### Selecting among crystals of space group P4/mmm by net spin moment per atom

The question is which of 11 crystals of space group P4/mmm has a net spin moment per atom of 1.062 μB, within 0.050 μB. The net spin moment per atom is calculated with PBEsol in Quantum ESPRESSO, one candidate at a time. Values of the density of states near the Fermi level, known from earlier calculations, are given for each candidate in the table below.

```
candidate  DOS within 0.2 eV of the Fermi level (states/eV per atom)
ZnCoPb2O4                                                       0.50
Ba2TaFeO6                                                       0.23
BaMnAu2                                                         0.65
SrMnCO2                                                         0.36
SrCoNO2                                                         0.72
Co5Si3Ge2                                                       0.65
Mn6ZnAgN2                                                       0.81
La2ZrNiO6                                                       0.18
Fe2Ni3Ru                                                        0.89
Mn2GaRh                                                         0.68
AlFe2Co                                                         0.92
```

The choice is guided by earlier results for crystals of space group P4/mmm: in these, a higher density of states near the Fermi level mostly comes with a larger net spin moment per atom. First, AlFe2Co is calculated, giving a net spin moment per atom of 1.408 μB. The value is too high, which points to a lower density of states near the Fermi level. The next candidate, Mn6ZnAgN2 at 0.81 states/eV per atom, gives 1.071 μB. This is the crystal sought, and the search ends.